This section finds the share of Ni replaced by Pd at which the density of Ni (fcc) comes to 11.954 g/cm³, within 0.200 g/cm³, using calculations with MEAM in LAMMPS 22 Jul 2025. Calculations are available only at 0, 25, 50, 75 and 100 %.

The first run, at 50 %, gives 10.447 g/cm³. The value is too low, and a single run does not tell which direction to take, so a second run follows at 0 %, giving 8.928 g/cm³.

A straight line through the last two runs reaches the target at about 100 %. The nearest available setting is 100 %, which gives 12.017 g/cm³. The target is reached within the tolerance, and the search finishes here.